We set out to find which biaxial strain in the (001) plane gives TiPt2SnS8 (C2/m) a volume per atom of 22.38 Å³, within 0.05 Å³, by calculating with MACE-MPA-0 in MACE 0.3.16. The choice is limited, as the calculations can be carried out only at 0, +1.2, +2.4 and +3.6 %.

At 0 %, the starting point, the result is 21.34 Å³. Because stretching a crystal usually gives it more volume, a value that is too low points towards +2.4 %. Running that setting yields 22.02 Å³. On a straight line through the last two points, the target falls at about +3.7 %. The closest setting we can use is +3.6 %, and it yields 22.36 Å³. That lies within the tolerance, and no further runs are needed.